For LiGaPdF6 (P-31c), the biaxial strain in the (0001) plane is varied until the volume per atom comes to 11.45 Å³ within 0.02 Å³. Runs use VASP with r2SCAN. Calculations can be run at -1, 0, +1 and +2 % and at no other settings.

A first run at 0 % yields 11.32 Å³. With the value too low, the search moves toward +2 % because stretching a crystal usually gives it more volume. That run gives 11.48 Å³. The target lies between the results at 0 % and +2 %, so the next run is at +1 %, between them. It gives 11.40 Å³. Between +1 % and +2 %, two neighbouring settings, the result passes 11.45 Å³ without either run falling within the tolerance. The best available setting is +2 %, with 11.48 Å³, and a linear estimate puts the target at about +1.6 %.